## HfTiO4 (Pmmm): finding the biaxial strain in the (001) plane that gives a chosen strain normal to the plane

We seek the biaxial strain in the (001) plane at which the strain normal to the plane of HfTiO4 (Pmmm) comes to −0.336 %, within 0.080 %. Each run is a calculation with PBEsol in Quantum ESPRESSO. The settings open to calculation are -2, -1, +1 and +2 %.

The first run, at −2 %, gives 0.772 %. At this stage the value is too high. Because a crystal that is stretched in a plane usually gets thinner across it, the search moves to −1 %. The result is 0.386 %.

The last two runs define a straight line. It meets the target at roughly +0.9 %, so the next run is at +1 %. The value is −0.382 %. The tolerance is satisfied. The search therefore ends.